**Locating a given minimum direct gap among crystals of space group C2/c**

Out of 10 crystals of space group C2/c, the search looks for one with a minimum direct gap of 5.486 eV ± 0.100 eV. Each candidate is calculated in turn with PBE in CP2K.

The formation energy of each candidate is known from earlier calculations and is listed below.

```
candidate	formation energy (eV/atom)
VAg3O4	-1.1216
Hg2As3I	-0.1228
PdP2	-0.4433
AgSbS2	-0.1879
KCrS2	-0.9540
NaLiGe2	0.0393
TiSi2O6	-2.8097
AuSbS2	-0.1342
AlCuSi2O6	-2.3482
HfSi2O6	-3.0135
```

The choice of candidate is guided by earlier results for crystals of space group C2/c: where the formation energy is higher, the minimum direct gap is mostly smaller.

VAg3O4 is taken first. Its minimum direct gap comes out as 1.292 eV. This result is too low. A crystal with a lower formation energy is therefore next. This is HfSi2O6, with a formation energy of -3.0135 eV/atom. It gives 5.525 eV. This value lies within the tolerance, which identifies the crystal sought. The search stops after two runs.